## Selection by electron affinity within a set of films with (110) faces

The goal is to find, among 12 films with (110) faces, a crystal with an electron affinity of 4.313 eV. A deviation of 0.100 eV is accepted. The electron affinity of each candidate is computed separately with PBE in Quantum ESPRESSO. The table below gives the band gap of each candidate, taken from earlier calculations.

```
candidate        crystal structure                     film  band gap (eV)
CdS(110)               zinc blende                    4.1 Å            2.1
Ta2O5(110)                    Cmmm                   11.1 Å            2.4
RbNaHI(110)                   P4mm                    9.2 Å            3.1
Na6Ca2HgO6(110)                  –   7 Å, Ca at the surface            0.7
In3SbAs2(110)                    –  13 Å, Sb at the surface            0.3
SnS(110)                      Pnma                    7.6 Å            1.1
SiGeSn2(110)                  C2/m          6.1 Å, H-capped            1.6
AlSb(110)              zinc blende                   19.8 Å            0.7
ZrO2(110)                 I4_1/amd                    4.3 Å            2.7
AlN(110)                 rock salt                   12.9 Å            1.1
In2PN(110)                       –    8 Å, N at the surface            0.2
CaHF(110)             half-Heusler                   11.6 Å            3.9
```

Earlier results for films with (110) faces show that those with a larger band gap mostly have a smaller electron affinity. This trend guides the choice of candidates. We start with CaHF(110). The calculation gives 1.004 eV. The target is higher than this result. A candidate with a smaller band gap is therefore chosen. Na6Ca2HgO6(110), at 0.7 eV, gives 1.791 eV. Too low, so we move to a smaller band gap. The candidate is In2PN(110), at 0.2 eV. The calculation yields 4.632 eV. The target is estimated at a band gap of about 0.3 eV by a straight line through the last two points, and In3SbAs2(110), with 0.3 eV, is the closest remaining choice. It gives 4.258 eV. This crystal meets the requirement. The search ends after four runs.